**Matching a wanted density of states at the Fermi level within crystals that contain aluminium**

To find which of 11 crystals that contain aluminium reaches a density of states at the Fermi level of 0.885 states/eV per atom within 0.020 states/eV per atom, the candidates are calculated in turn with PBE in SIESTA. Earlier calculations provide the volume per atom for every candidate, as shown in the following table.

| candidate | structure | volume per atom (Å³) |
|---|---|---|
| AlNi6Sn2 | P-62m | 13.61 |
| Al2PN | P-4m2 | 15.22 |
| Hf3Ti3Al2Ni | Amm2 | 18.14 |
| Hf3Ti3Al2Pt | Amm2 | 18.85 |
| TiAlW | P-6m2 | 16.02 |
| Al4Ni3 | C2/m | 14.45 |
| AlNiCu | P3m1 | 12.52 |
| Hf3Ti3Al2Au | Amm2 | 19.10 |
| AlRh | WC type | 14.37 |
| Al2NiRu | P4/mmm | 12.95 |
| TaAlW | P-6m2 | 17.01 |

Earlier results for crystals that contain aluminium show that those with a larger volume per atom mostly have a higher density of states at the Fermi level. The next candidate is chosen with this in mind.

For the first candidate, Al2NiRu, the calculation gives 0.362 states/eV per atom.

The result is below the target. The search therefore moves to a crystal with a larger volume per atom, TaAlW (17.01 Å³), which gives 0.611 states/eV per atom.

The last result falls short of the target, so Hf3Ti3Al2Au is calculated next, with a larger volume per atom of 19.10 Å³. It gives 0.895 states/eV per atom.

This value matches 0.885 states/eV per atom within the tolerance, so this crystal is the one that was looked for.